We ask at which share of Sc replaced by Al the volume per atom of YSc5N6 (P2/m) reaches 10.759 Å³, within 0.100 Å³, and answer with PET-MAD-S 1.6+D3(BJ) calculations in UPET. The answer has to come from a fixed set of settings, because runs are possible only at 0, 20, 60, 80 and 100 %.

We start with 0 % and obtain 11.685 Å³. Our first choice is the setting at one end of the range, and the result is too high. Only one side is left to search. We continue with 60 %, which gives 10.782 Å³. With this value inside the tolerance, the search is complete after two runs.